**Finding the biaxial strain in the (11-20) plane at which TaNbC2 (P-6m2) reaches a given Fermi velocity**

The target is a Fermi velocity of 3.244 ×10⁵ m/s for TaNbC2 (P-6m2), within 0.006 ×10⁵ m/s, and the setting to find is the biaxial strain in the (11-20) plane. The runs used PBE in VASP. We can only run the calculations at -2.4, -1.2, 0, +1.2 and +2.4 %.

Starting at 0 % gives 3.280 ×10⁵ m/s. The value lies above the target. To learn which way to go, a second run was made at -2.4 %, giving 3.373 ×10⁵ m/s. The linear estimate from the last two runs is about +0.9 %. The closest setting available is +1.2 %, giving 3.262 ×10⁵ m/s. Since the last step helped but not enough, the next setting is +2.4 %, which gives 3.234 ×10⁵ m/s. Between the neighbouring settings +1.2 % and +2.4 %, the result crosses 3.244 ×10⁵ m/s, but neither one is within the tolerance. So no available setting meets the target. The closest result is 3.234 ×10⁵ m/s, from +2.4 %. Linear interpolation puts 3.244 ×10⁵ m/s at about +2.0 %.